**Lattice parameter c of InGaZnO4 (R3m) as a function of pressure**

Aim: find the pressure at which InGaZnO4 (R3m) has a lattice parameter c of 25.441 Å, within 0.020 Å. Method: LDA, run in VASP 6.6.1. No setting other than 0, 2.5, 5 and 10 GPa can be run.

A first run is made at 0 GPa. It gives 25.541 Å.

The value so far is too high. Since pressure usually shortens the lattice parameters, the next setting is 5 GPa, on the side this points to. It gives 25.322 Å.

On a linear estimate the target lies at about 2.3 GPa. The nearest setting that can be used is 2.5 GPa. It gives 25.428 Å.

This is close enough, and the search ends.

Table of runs, in order of calculation.

```
pressure (GPa),c (Å)
0,25.541
5,25.322
2.5,25.428
```